Finding the pressure that gives CuSn (NiAs type) a chosen volume per atom

The question here is at which pressure the volume per atom of CuSn (NiAs type) reaches 18.082 Å³, within 0.090 Å³. We answer it with PBE calculations in GPAW 26.7.0. The available settings are limited to 0, 3, 6 and 9 GPa.

Our first try is at 0 GPa, which gives 19.350 Å³.

Our current value is too high, and pressure lowers the volume per atom. The search therefore moves to 6 GPa, which gives 18.108 Å³.

This lies within the tolerance around the target of 18.082 Å³, and the search stops after two runs.